Calculations with SevenNet 0.13.0, using SevenNet-l3i5, are performed candidate by candidate in order to find which of 12 crystals that contain antimony has a longitudinal speed of sound of 3.756 km/s, within 0.080 km/s. The candidates, together with their mean atomic mass, already known, are set out below.

| candidate | structure | mean atomic mass (u) |
|---|---|---|
| Al3BSb3As | R3m | 66.5 |
| PbSbAsO6 | P-31c | 55.5 |
| GaHgSbS | R3m | 106.0 |
| Cd2BiSbO6 | R3 | 65.2 |
| MnCrSb2 | Pnnm | 87.6 |
| Al3SbAs2 | P3m1 | 58.8 |
| Al3InSb3As | R3m | 79.5 |
| Y4Sb2S3 | P-6m2 | 77.3 |
| K4Ag2SbAs | Amm2 | 71.1 |
| Sr4Sb2O | I4/mmm | 87.1 |
| AlGa2Sb2As | P3m1 | 80.8 |
| TaNb3Zn2Ge4Sb2 | I4mm | 93.7 |

Earlier results for crystals that contain antimony show that those with a higher mean atomic mass mostly have a lower longitudinal speed of sound, and this guides the choice of candidate. For Al3InSb3As, the first crystal calculated, the longitudinal speed of sound is 3.985 km/s. Being too high, the result points towards a higher mean atomic mass. The choice falls on Sr4Sb2O (87.1 u), which gives 3.656 km/s. To raise the result, a candidate with a lower mean atomic mass is needed, and AlGa2Sb2As (80.8 u) is calculated next, giving 3.783 km/s. This is the crystal that was sought, and the search ends after three runs.